Task: among 10 crystals of space group R-3m, find one with a Young's modulus of 108 GPa to within 10 GPa. Candidates are calculated one after another with PBE in VASP.

Below is the mean nearest-neighbour distance per candidate, as found in earlier calculations.

```
candidate  mean nearest-neighbour distance (Å)
TiAlC2                                  2.1538
MgAl                                    2.9876
NaYS2                                   2.7987
MnS                                     2.5655
Sc3InN4                                 2.2697
InP                                     2.4127
BP                                      1.8696
Sn2TeSe                                 3.0981
TaMoSi2                                 2.5229
GaAlN2                                  2.0711
```

Among crystals of space group R-3m, a larger mean nearest-neighbour distance mostly goes with a lower Young's modulus in earlier results. We use that to guide the choice.

The first run is GaAlN2, giving 396 GPa. Too high, so we chose MgAl, with a larger mean nearest-neighbour distance of 2.9876 Å. It gives 71 GPa. A straight line through the last two results puts the target at a mean nearest-neighbour distance of about 2.8833 Å. Of those left, NaYS2 (2.7987 Å) is closest, and it gives 73 GPa. Below target. Next is TaMoSi2, with a smaller mean nearest-neighbour distance (2.5229 Å). Result: 112 GPa. TaMoSi2 does it, with 112 GPa. That is four runs in total.